# Finding the biaxial strain in the (100) plane that gives SrSnO3 (Imma) the density we want

Our task is to find the biaxial strain in the (100) plane at which SrSnO3 (Imma) has a density of 6.198 g/cm³, within 0.020 g/cm³. We shall do this by running PBEsol calculations in VASP 6.6.1. We are limited to a fixed set of settings here, namely -2, -1, 0, +1 and +2 %, so no other values can be chosen.

The first run, at 0 %, gives 6.353 g/cm³. So far the value is too high. Since stretching a crystal usually lowers its density, the next setting to try is +1 %, which gives 6.270 g/cm³. A linear estimate from the last two runs points to about +1.9 %. The nearest setting we can use is +2 %, and it gives 6.188 g/cm³. That falls within the tolerance, and the search is complete.